To find the biaxial strain in the (0001) plane that brings the band gap of Hf4SeS7 (P3m1) to 0.482 eV within 0.010 eV, runs with PBE+D3(BJ) in VASP are made at several settings. Runs could be performed at -2.25, -1.5, -0.75 and 0 % and at no other settings.

The first run, at 0 %, gives 0.725 eV.
With the first run placed at the extreme end of the range and its result too high, the search could only move in one direction. -0.75 % was therefore tried next, giving 0.683 eV.
Going further in the same direction, a run at -1.5 % gives 0.608 eV.
A straight line through the last two runs reaches the target at about -2.76 %. The nearest available setting is -2.25 %, which gives 0.486 eV.
That result is within the tolerance, and no further runs were needed.